Finding the pressure at which ZnCdSe2 (P3m1) reaches a target lattice parameter c

The aim here is to find the pressure at which the lattice parameter c of ZnCdSe2 (P3m1) equals 6.544 Å to within 0.009 Å. The calculations use Stillinger-Weber as implemented in LAMMPS. Calculations are available only at 0, 2, 4 and 6 GPa.

Beginning at 0 GPa, the calculation returns 6.735 Å. So far the value is too high. It is known that pressure usually shortens the lattice parameters. The next run accordingly used 2 GPa and obtained 6.650 Å. A linear estimate from the last two runs places the target near 4.5 GPa. The closest setting that can be used is 4 GPa, and it yields 6.587 Å. A straight line through the previous two results crosses the target at about 5.4 GPa. Taking the nearest available setting, 6 GPa, yields 6.546 Å. The result is close enough to 6.544 Å to lie within the tolerance, so the search stops here.